Which of 12 crystals that contain oxygen has a shear modulus of 28.9 GPa, within 3.0 GPa? The shear modulus is calculated with SevenNet-l3i5 in SevenNet, one candidate at a time.

For each candidate, the formation energy comes from earlier calculations. They are listed below.

| candidate | formation energy (eV/atom) |
|---|---|
| RbBiO2 (R-3m) | −1.25 |
| Li2Sn2O5 (Ccc2) | −1.62 |
| Cd2GeSnO6 (R3) | −1.36 |
| MgZnO2 (Pmc2_1) | −2.04 |
| Si2P2O (Cmc2_1) | −0.76 |
| Mg4TiSiO8 (P3m1) | −2.77 |
| ScGa3O6 (R3) | −2.22 |
| ZnBi2O6 (P4_2/mnm) | −0.92 |
| CsLiTa2O6 (P4/mmm) | −2.46 |
| SnSiO4 (P2_1) | −2.04 |
| ZrHf2SnO8 (Cmmm) | −2.99 |
| Ca2BiSbO6 (C2/m) | −2.04 |

Past calculations on crystals that contain oxygen point to a trend. A higher formation energy mostly comes with a lower shear modulus. This guides the choice of candidates.

The first candidate is ZnBi2O6. Its shear modulus comes out at 46.6 GPa. That is too high, so the next candidate should have a higher formation energy. The choice is Si2P2O, whose formation energy is −0.76 eV/atom. It gives 27.3 GPa. The result for Si2P2O is 27.3 GPa, which meets the target of 28.9 GPa. The search needed two runs.